## Setting the uniaxial stress of TiMo2 (Fmmm) through the strain along [010] under uniaxial stress

We want to know at which strain along [010] under uniaxial stress the uniaxial stress of TiMo2 (Fmmm) comes to -1.8 GPa, give or take 0.4 GPa. The calculations were done with PBE in VASP 6.6.1. I should say that runs are possible at -2, -1, +1 and +2 % and at nothing in between.

The first run, at +2 %, gave 4.2 GPa. Up to now the value is too high. It is known that more stretching needs more tensile stress. Following that, the search moves on to -1 %, where the result is -1.9 GPa. That meets the target within the tolerance, so there was no need to go further. In all, the search used two runs.